Target: a volume per atom of 15.81 Å³, within 0.20 Å³. Candidates: 9 crystals that contain tungsten. Method: PBEsol in VASP, one candidate per run. For all candidates the mean atomic mass is available in advance:

```json
[
  {"candidate": "WMoGe (I-4m2)", "mean atomic mass (u)": 117.47},
  {"candidate": "W3MoO12 (P4/mmm)", "mean atomic mass (u)": 52.47},
  {"candidate": "Ta2W3 (C2/m)", "mean atomic mass (u)": 182.68},
  {"candidate": "K2TiWO6 (P4/mmm)", "mean atomic mass (u)": 40.59},
  {"candidate": "PdWGe (P-62m)", "mean atomic mass (u)": 120.96},
  {"candidate": "TaW2Mo3 (Cmm2)", "mean atomic mass (u)": 139.41},
  {"candidate": "Nb3WO8 (P2/m)", "mean atomic mass (u)": 49.21},
  {"candidate": "WMoB2 (I-4m2)", "mean atomic mass (u)": 75.35},
  {"candidate": "WMo5N6 (C2/m)", "mean atomic mass (u)": 62.30}
]
```

For crystals that contain tungsten, earlier results indicate that a higher mean atomic mass mostly goes with a larger volume per atom. The next candidate is chosen on this basis.

Ta2W3 is calculated first and gives 16.35 Å³.

Since the value is above the target, PdWGe is chosen next for its lower mean atomic mass of 120.96 u. It yields 14.90 Å³.

Too low. Moving to a higher mean atomic mass, the next run is TaW2Mo3 (mean atomic mass 139.41 u), with a result of 15.81 Å³.

The result matches the target, which identifies this crystal as the one sought and ends the search.